We ask at which number of layers the energy above the bulk of MoPI (P6_3mc) reaches 1.173 J/m², within 0.006 J/m². We answer this with PBE+D3(BJ) calculations in GPAW. Calculations are available only at 1, 2, 3 and 4 layers.

We start at 2 layers. This gives 1.294 J/m². This is above the target. We probe a second setting, 4 layers, to find the trend. The result is 1.298 J/m². The last step went the wrong way. We move to the other side, to 1 layer. It gives 1.171 J/m². The search is complete after three runs, as this result lies within the tolerance.

The following table records each run in the sequence in which it was carried out.

```
layers  energy above the bulk (J/m²)
2                              1.294
4                              1.298
1                              1.171
```